Among 11 crystals of space group Cmmm, one is sought whose Young's modulus equals 128.00 GPa within 8.00 GPa. The candidates are calculated one after the other with SevenNet-0 in SevenNet.

The table below lists the volume per atom of each candidate, as obtained in earlier calculations.

| candidate | volume per atom (Å³) |
|---|---|
| ThMoB4 | 11.4 |
| TiGe2SnO8 | 10.7 |
| Ba2Br2O | 31.8 |
| MnFe7Pt8 | 14.0 |
| NbRuO4 | 11.6 |
| Fe2Ni2Pt3Rh | 13.3 |
| ZrGe2SnO8 | 11.3 |
| NbTeO | 18.8 |
| GeSnO4 | 11.1 |
| Fe5Ni | 11.4 |
| HfGe2SnO8 | 11.2 |

Among crystals of space group Cmmm, the Young's modulus has in earlier results mostly fallen as the volume per atom rises, and the search is guided accordingly. The first candidate is HfGe2SnO8, whose Young's modulus comes out as 266.34 GPa. To lower the result, the search moves to a larger volume per atom: NbTeO, with 18.8 Å³, gives 57.68 GPa. The last two results, joined by a straight line, point to a volume per atom of about 16.2 Å³. The nearest candidate left is MnFe7Pt8 (14.0 Å³), which gives 129.21 GPa. This crystal is therefore the one sought, and the search ends.